Objective: find the biaxial strain in the (001) plane at which the band gap of GaInAsP (Pmm2) reaches 0.501 eV within 0.005 eV. Each run is an MS2 calculation in GPAW 26.7.0. Prior to these calculations, all structures were relaxed with PBE. Runs are available only at the following settings: -1.5, -0.75, 0, +0.75 and +1.5 %.

Starting at 0 %, the result is 0.479 eV.

The value is too low, and the direction of change is not yet known. A second run at -1.5 % gives 0.521 eV.

A straight line through the last two runs reaches the target at about -0.79 %. The nearest available setting is -0.75 %, which gives 0.502 eV.

The tolerance is met. No further runs are made.